Screening crystals that contain gallium for a target longitudinal speed of sound

Among 11 crystals that contain gallium, the aim is a longitudinal speed of sound of 4.8 km/s within 0.1 km/s. Candidates are calculated one after another with MACE-MPA-0+D3(BJ) in MACE. For each candidate, earlier calculations provide the mean nearest-neighbour distance:

```
candidate	structure	mean nearest-neighbour distance (Å)
AlGaInSb3	P3m1	2.68
Al5GaIn2O12	P1	1.83
AlGaIn2Se6	P-6m2	2.56
GdGa3O6	R3	1.98
Al2Ga5InSb2P6	Pm	2.40
Y2Sc3GaN6	Cm	2.21
GaInSb2	P3m1	2.70
GaAlAs2	Pmn2_1	2.45
Sc2GaInO6	R3	2.02
YAlGa2N4	Cmm2	1.96
GaInSb2	R3m	2.70
```

Since earlier results for crystals that contain gallium show a lower longitudinal speed of sound mostly where the mean nearest-neighbour distance is larger, the candidates are chosen with this in mind.

The search begins with GaInSb2 (P3m1), which gives 3.7 km/s. Too low. Moving to a smaller mean nearest-neighbour distance, the next choice is GaAlAs2 (2.45 Å), which yields 5.4 km/s. A straight line through the last two results puts the target at a mean nearest-neighbour distance of about 2.54 Å. Of the candidates left, AlGaIn2Se6 comes nearest (2.56 Å), and it gives 4.0 km/s. For a target of 4.8 km/s, the expected mean nearest-neighbour distance range is 2.45 Å to 2.56 Å, given the results so far and the rule that steered the search. Among the candidates not yet tried, none lies in it. The closest computed value is 5.4 km/s, belonging to GaAlAs2.